### Screening crystals of space group P3m1 that contain sulfur by effective electron mass

This entry identifies which of 10 crystals of space group P3m1 that contain sulfur has an effective electron mass of 0.540 mₑ, within 0.010 mₑ. It calculates the effective electron mass for one candidate at a time with GLLB-SC in GPAW 26.7.0. Before these calculations, a relaxation with rev-vdW-DF2 fixed the crystal structures. Earlier calculations provide the minimum direct gap of every candidate. The table shows these values.

```
candidate    minimum direct gap (eV)
WMoSe3S                         1.23
Mo2Te3S                         0.64
Mo2SeS3                         1.55
HfSn2SeS5                       1.98
ZrSn2SeS5                       1.94
TiSn2SeS5                       0.72
GeBi3SbS7                       1.17
PtSn2SeS5                       1.86
Zr3Hf2Se3S7                     1.83
ScGe2SbS5                       1.33
```

The search relies on a trend from earlier results for crystals of space group P3m1 that contain sulfur: where the minimum direct gap is larger, the effective electron mass is mostly smaller.

The first candidate is Mo2SeS3. Its effective electron mass is 0.628 mₑ.

That is too high, so the next candidate has a larger minimum direct gap: Zr3Hf2Se3S7, with a minimum direct gap of 1.83 eV. It gives 0.708 mₑ.

Contrary to the rule of thumb, the value for Zr3Hf2Se3S7 lies further from the target, so other factors besides the minimum direct gap play a part. Since the value lies above the target, the search picks HfSn2SeS5, whose minimum direct gap of 1.98 eV is larger. It gives 0.490 mₑ.

The last two results, joined by a straight line, point to a minimum direct gap of about 1.95 eV. ZrSn2SeS5 (1.94 eV) lies nearest and gives 0.543 mₑ.

ZrSn2SeS5 gives 0.543 mₑ and thus meets the target. This ends the search after four runs.